Finding the biaxial strain in the (001) plane at which the bulk modulus of ScAlN2 (P-4m2) is 171.18 GPa, within 0.80 GPa, took several PBEsol calculations in Quantum ESPRESSO, which I describe below. Runs are possible only at -2.4, -1.6, -0.8 and 0 %, so that is the set of settings to choose from.

My starting point was 0 %, and the result there was 169.26 GPa.

Because the run at the end of the range already gave too low a value, the remaining candidates all lay on one side of it. Of those, -0.8 % was next, and it gave 173.25 GPa.

The search ended without a match. The target of 171.18 GPa lies between the results for the neighbouring settings -0.8 % and 0 %, but neither comes within the tolerance. 0 % is the closer one, giving 169.26 GPa. Interpolating linearly between the two, the target would be reached at about -0.38 %.